A search among crystals of space group Pmm2 that contain nitrogen for a chosen formation energy

Here the question is which of 12 crystals of space group Pmm2 that contain nitrogen reaches a formation energy of -0.7364 eV/atom, give or take 0.0500 eV/atom. The formation energy is computed for one candidate at a time, with PET-OMAD-S in UPET.

The volume per atom of each candidate is known from earlier calculations and is listed in the table below.

| candidate | volume per atom (Å³) |
|---|---|
| AlB3Sb2N2 | 13.82 |
| AlGaSbN | 18.23 |
| Ta5NbN6 | 10.64 |
| NbWCN | 10.50 |
| AlGaPN | 15.07 |
| Al2B2PN3 | 9.54 |
| AlGaAsN | 16.06 |
| Al2In2PN3 | 14.83 |
| ZrNbN2 | 11.32 |
| TaNbN2 | 10.65 |
| YInSb2N4 | 14.46 |
| VWN2 | 9.28 |

Earlier results for crystals of space group Pmm2 that contain nitrogen show that those with a larger volume per atom mostly have a higher formation energy, and we use this to guide the choice. AlB3Sb2N2 is the first candidate. Its result is 0.2067 eV/atom. This is too high, so we move to a crystal with a smaller volume per atom: VWN2, with 9.28 Å³. It gives -0.9264 eV/atom. From a straight line through the two most recent results, the target corresponds to a volume per atom of about 10.04 Å³. The closest remaining crystal is NbWCN (10.50 Å³), with a result of -0.7476 eV/atom. The target is met by NbWCN, at -0.7476 eV/atom.